Which of 12 crystals of space group P6_3mc has an elastic constant C33 of 343.95 GPa, within 10.00 GPa? Candidates are calculated one after another with r2SCAN in the unnamed plane-wave code.

The table lists the volume per atom for each candidate, known from earlier calculations.

```
candidate,volume per atom (Å³)
La4CdS6O,22.76
Zn2HgTe3,30.80
KGeSb,32.15
Zn2CdTe3,30.74
Ga2InN3,12.73
ZnO,11.80
Ga2InP3,22.04
Ga2InAs3,24.63
TaSiC2,12.29
KSnSb,36.81
AlGaInSb3,31.12
AlGaInAs3,24.65
```

Within crystals of space group P6_3mc, earlier results link a larger volume per atom to a lower elastic constant C33 in most cases, which guides the choice of candidates.

For AlGaInSb3, the first candidate, the calculation gives 110.13 GPa. Since the result falls short of the target, TaSiC2 follows, its volume per atom being smaller at 12.29 Å³. The result is 350.64 GPa. Here the crystal that was looked for is found, and no further candidates are needed.